To find which of 9 crystals that contain caesium reaches a band gap of 0.697 eV within 0.090 eV, the candidates are calculated one by one with PBE+D3 in CP2K 2026.2. Listed in the following table is the formation energy of each candidate, as obtained in earlier calculations.

```
candidate                   formation energy (eV/atom)
Cs2GeSnBr6 (P4/mmm)                            -1.4436
Cs2Pb2I3Br2Cl (Fmmm)                           -1.4880
CsRbH2 (R-3m)                                  -0.1834
CsPbCl3 (cubic perovskite)                     -1.7239
CsRbCaZnBr6 (F-43m)                            -1.8772
Cs2BaPbCl6 (P4/mmm)                            -2.0817
CsSnI3 (cubic perovskite)                      -1.2760
CsO2 (I4/mmm)                                  -0.8703
CsGeI3 (cubic perovskite)                      -1.1574
```

Within crystals that contain caesium, earlier results show that the band gap is mostly smaller where the formation energy is higher. This tendency guides the selection. Starting with CsSnI3, the calculation gives 0.191 eV. With the value too low, Cs2Pb2I3Br2Cl follows, having a lower formation energy of -1.4880 eV/atom. It gives 1.302 eV. The last two results, joined by a straight line, point to a formation energy of about -1.3726 eV/atom. With -1.4436 eV/atom, Cs2GeSnBr6 comes closest of the remaining candidates. Its result is 0.263 eV. After three runs, the search ends without a match. Going by the results so far and the rule that guided the search, the wanted crystal should have a formation energy between -1.4880 eV/atom and -1.4436 eV/atom, yet none of the untried candidates falls in that range. The closest result was that of Cs2GeSnBr6, with 0.263 eV.